Using G0W0@PBEsol in VASP, we search for the pressure that gives MgF2 (Pa-3) a band gap of 11.9 eV, within 0.1 eV. All structures used here had first been relaxed with PBEsol. At settings other than 0, 5, 10 and 20 GPa, no runs could be done.

We start at 5 GPa, which gives 11.6 eV. Too low so far, and with only one run the direction is not known. A second run at 20 GPa gives 12.5 eV. A straight line through the last two runs reaches the target at about 10.0 GPa. The nearest available setting is 10 GPa, which gives 11.9 eV. This is within the tolerance, so the search ended after three runs.